At which biaxial strain in the (001) plane does the mean nearest-neighbour distance of ScRu (CsCl type) come to 2.776 Å, within 0.001 Å? This is determined with r2SCAN in the unnamed code. No settings other than -1, -0.5, 0, +0.5 and +1 % were considered in the runs.

A first run at 0 % gives 2.765 Å. The result is too low, and stretching a crystal usually moves its atoms apart. The next setting is therefore +0.5 %, for which 2.771 Å is obtained. The target is estimated at about +0.92 % by a straight line through the last two points. A run at +1 %, the nearest available setting, gives 2.777 Å. This result lies within the tolerance, so no further runs are made.